Target: a Sommerfeld coefficient of 23.12 mJ/(K²·mol of atoms) for Ni (fcc), within 0.04 mJ/(K²·mol of atoms). Parameter: strain along [111] under uniaxial stress. Method: PBEsol+DMFT in w2dynamics. All calculations used geometries relaxed beforehand with r2SCAN. DMFT describes the paramagnet at 600 K. Only the settings -1.5, -0.75, 0, +0.75 and +1.5 % can be run.

At 0 %, the calculated value is 22.54 mJ/(K²·mol of atoms). This is below the target. Since one run does not show which direction to take, a second run is made at -1.5 %. It gives 21.76 mJ/(K²·mol of atoms). The result moved away from the target. A run on the opposite side, at +0.75 %, yields 23.04 mJ/(K²·mol of atoms). The target has not yet been reached in this direction, and +1.5 % is tried next. The result is 23.23 mJ/(K²·mol of atoms). Settings +0.75 % and +1.5 % are adjacent among those available, and the target of 23.12 mJ/(K²·mol of atoms) lies between their results. Neither result is within the tolerance. The closest is that of +0.75 %, at 23.04 mJ/(K²·mol of atoms). Linear interpolation between the two results reaches 23.12 mJ/(K²·mol of atoms) at about +1.07 %.